The aim is to find the biaxial strain in the (001) plane at which Nb2AsP (Imm2) has a mean nearest-neighbour distance of 2.558 Å, to within 0.001 Å. Calculations were performed with PBEsol using GPAW. Calculations are available only at the following settings: -0.8, 0, +0.8 and +1.6 %.

The run at 0 %, the first of the series, gives 2.541 Å. As stretching a crystal usually moves its atoms apart, and the value obtained so far was too low, the search continued with +0.8 %. The result was 2.549 Å. A linear estimate from the last two results places the target near +1.70 %. The closest setting, +1.6 %, gives 2.558 Å. As the result falls within the tolerance, the search is complete.